Using CP2K with PBE, I searched for the pressure at which the volume per atom of Nb3Si (Pm-3n) comes to 16.58 Å³, within 0.03 Å³. The settings we could run are 0, 2, 4, 6 and 8 GPa. Nothing in between was computed.

Starting point 0 GPa, result 16.83 Å³. Pressure lowers the volume per atom. Given that the value is too high, 4 GPa is the sensible next setting, and it gives 16.48 Å³. Drawing a straight line through the last two results puts the target near 2.9 GPa. I ran the nearest setting, 2 GPa, and got 16.65 Å³. No setting hits the target. 2 GPa and 4 GPa are neighbours and their results bracket 16.58 Å³, yet both fall outside the tolerance. Best of the two is 2 GPa at 16.65 Å³. Interpolating linearly, the target would be reached near 2.8 GPa.